**On the choice of pressure that gives NiCu7 (Cmmm) a desired mean nearest-neighbour distance**

For NiCu7 (Cmmm), the aim is to find the pressure at which the mean nearest-neighbour distance comes to 2.5066 Å within 0.0040 Å. Calculations with MACE-MPA-0, carried out in MACE, settle the matter. At our disposal are runs at the settings 0, 4, 8, 12 and 16 GPa and at no others, and it is within this set that the answer has to be found.

At 0 GPa, the starting point, the result is 2.5517 Å. It is known that pressure usually brings the atoms closer together. With the current value too high, this fixes the side on which the search must continue, and the run with 8 GPa returned 2.5086 Å. That is close enough to 2.5066 Å, so no further run is needed.